## Finding the biaxial strain in the (11-20) plane that gives CaIn2 (P6_3/mmc) the wanted mean nearest-neighbour distance

At which biaxial strain in the (11-20) plane does the mean nearest-neighbour distance of CaIn2 (P6_3/mmc) reach 3.076 Å, within 0.001 Å? We answer this with calculations using PET-OMat-S in UPET 0.3.1. We can only run the calculations at the following settings: 0, +1.5, +3 and +4.5 %. Values in between are not available.

The first run, at +1.5 %, gives 3.081 Å.

So far the value is too high. Here some physics helps: stretching a crystal usually moves its atoms apart. Following that, we try 0 % and get 3.076 Å.

That is close enough to the target of 3.076 Å, so the search stops here after two runs.